A worked search: matching a target band gap among crystals of 5 elements

Our question: among 12 crystals of 5 elements, which one has a band gap of 0.6 eV, to within 0.1 eV? Each candidate is calculated separately with rSCAN in VASP 6.6.1. The structures used here were relaxed beforehand with r2SCAN, another method.

Each candidate's mean atomic mass is known in advance and appears in the table.

| candidate | structure | mean atomic mass (u) |
|---|---|---|
| Al8In2Sb4AsP5 | Cm | 58.1 |
| AlIn5SbAs3P2 | P1 | 84.1 |
| Ba2SrHfTi2O9 | Cmmm | 52.0 |
| ZrHfSiGeO8 | P2 | 41.5 |
| ZnBeCd3Te4Se | C222 | 100.1 |
| CaMg2ZnCd2O6 | Cm | 39.6 |
| Ni2PdPtSiGe3 | Pm | 83.1 |
| BaSr3Nb2Al2O12 | I4mm | 41.6 |
| ZnCu2GeSe2S2 | Pmn2_1 | 60.9 |
| Ti2TaNbV2N6 | C2 | 46.3 |
| Ta3Nb2VAs3P3 | C2 | 91.4 |
| Al2GaIn5Sb2As6 | Pm | 86.9 |

Earlier results for crystals of 5 elements show that those with a higher mean atomic mass mostly have a smaller band gap. We can use this to guide our choice.

First up is Ba2SrHfTi2O9, for which we obtain 2.5 eV.

Too high. The next candidate should have a higher mean atomic mass, so we take AlIn5SbAs3P2, at 84.1 u, and get 0.5 eV.

This lies within the tolerance, so the search ends with this crystal.